# Elastic constant C11 screening of crystals that contain zirconium against a target value

Among 13 crystals that contain zirconium, one is sought whose elastic constant C11 equals 179.1 GPa to within 20.0 GPa. Calculations with PET-OMat-S in UPET 0.3.1 are made for a single candidate at a time.

The candidates and their mean nearest-neighbour distance, as obtained in earlier calculations, are tabulated below.

```
candidate  structure  mean nearest-neighbour distance (Å)
Zr3TaC4        Pm-3m                               2.3215
Zr2Ti2VN5        R3m                               2.1694
ZrHfAlPd       F-43m                               2.8943
ZrAg5          F-43m                               2.8668
ZrHfNbN3        P3m1                               2.2411
Zr2HfAl      Heusler                               3.0088
ZrVN2          P-6m2                               2.1435
ZrAgGe        I4/mmm                               2.7505
LiZrTa      P6_3/mmc                               2.7519
Zr2WMo3N6       P3m1                               2.1986
Zr2NbCN2        P3m1                               2.2596
ZrTi2WC4        R-3m                               2.2029
Zr2Nb3N5       P-6m2                               2.2578
```

For crystals that contain zirconium, previous results indicate that the elastic constant C11 is mostly lower where the mean nearest-neighbour distance is larger, and the search makes use of this. The search starts with ZrTi2WC4, which gives 496.9 GPa. The result lies above the target. The next choice, ZrAg5, has a larger mean nearest-neighbour distance of 2.8668 Å and gives 136.1 GPa. Drawing a straight line through the two latest results gives a mean nearest-neighbour distance of about 2.7877 Å. LiZrTa, with 2.7519 Å, is the nearest of those remaining and gives 132.5 GPa. With LiZrTa the value drifted away from the target instead of approaching it. This indicates that the mean nearest-neighbour distance is not the whole story, and the search continues. Since the result is below the target, ZrAgGe is chosen next for its smaller mean nearest-neighbour distance of 2.7505 Å. Its result is 176.3 GPa. This is the crystal that was sought, and the search ends here.